At which strain along [0001] under uniaxial stress does the band gap of B2O3 (P3_121) come to 10.892 eV, within 0.007 eV? I answered this with GLLB-SC calculations in GPAW 26.7.0. I took the crystal structures as relaxed with r2SCAN and did not relax them again. The available settings are -3, -1.5, 0, +1.5 and +3 %. No runs are possible between or beyond these values.

I started at 0 %, which gave 10.945 eV. The value is too high, and one run alone does not show the direction. A second run at −1.5 % gave 10.973 eV. The last two runs put the target at about +2.8 % on a straight line. At +3 %, the nearest available setting, I got 10.879 eV. The runs at 0 % and +3 % bracket the target. I tried +1.5 %, in between, and got 10.915 eV. This search ended without a match. +1.5 % and +3 % are next to each other among the available settings, and their results enclose 10.892 eV, yet both fall outside the tolerance. I record +3 % as the closest, with 10.879 eV. Interpolating linearly between them puts the target at about +2.5 %.